Question: which thickness of a film with (11-20) faces gives MgZn3Te2S2 (P3m1) an ionisation energy of 5.77 eV, to within 0.03 eV? Runs with SIESTA at the PBE level settle it. Runs are available only at 4.2, 6.3, 8.3 and 10.4 Å.

First result: 5.47 eV, at 6.3 Å.

Since the value is too low and one run leaves the direction open, we test 8.3 Å and get 5.46 eV.

The step went astray. At 4.2 Å, on the other side, the result is 5.78 eV.

The target, 5.77 eV, is met within tolerance, and the search ends.